Which strain along [0001] under uniaxial stress gives Ge3Sn (P3m1) a mean nearest-neighbour distance of 2.5060 Å, within 0.0008 Å? Calculations with LDA in GPAW will tell us. The runs available to us cover -0.5, 0, +0.5 and +1 %, and nothing in between.

We start at +1 % and get 2.5111 Å. Here is the reasoning. The value is too high, and stretching a crystal usually moves its atoms apart. Following that, we pick +0.5 % and get 2.5059 Å. So we are within the tolerance of the target and can stop here. An interpolation between the runs gives about +0.510 % as the setting for exactly 2.5060 Å.